### Finding the biaxial strain in the (001) plane that gives Ca2TiSiO6 (Fm-3m) a specified mean nearest-neighbour distance

This problem asks for the biaxial strain in the (001) plane that brings the mean nearest-neighbour distance of Ca2TiSiO6 (Fm-3m) to 1.9672 Å, within 0.0009 Å. Each run is an r2SCAN calculation in VASP. Calculations can be carried out only at the following settings: 0, +1.5, +3 and +4.5 %.

A first run is made at 0 %. It gives 1.9625 Å. The result so far is too low, and since stretching a crystal usually moves its atoms apart, the setting +1.5 % is the appropriate next step. It gives 1.9671 Å. This result is acceptable within the tolerance, which ends the search.